## Matching a desired band gap within a set of crystals of space group I-4 that contain selenium

Among 10 crystals of space group I-4 that contain selenium, I looked for one with a band gap of 3.869 eV within 0.080 eV, calculating the band gap with HSE06@PBE in GPAW for one candidate at a time. I took the crystal structures from earlier relaxations performed with PBEsol.

The mean atomic mass of each candidate is already known and is listed in the table below.

```
candidate    mean atomic mass (u)
CaIn2Se4                       84
BaLiAgGeSe4                    80
Li2GePbSe4                     76
ZrSnSe4                        88
LiIn2AgSe4                     83
HgAl2Se4                       81
Li2CdSiSe4                     59
CaAl2Se4                       59
LiGeBSe4                       58
Zr2HfSnSe8                     93
```

Earlier results for crystals of space group I-4 that contain selenium show that those with a higher mean atomic mass mostly have a smaller band gap. I used this trend to guide the choice of candidates. The search opened with CaIn2Se4, which yielded 2.248 eV. The result lies below the target, which calls for a lower mean atomic mass. I took CaAl2Se4, at 59 u, and its calculation gave 3.878 eV. This agrees with 3.869 eV within the tolerance, so no further candidates needed to be examined.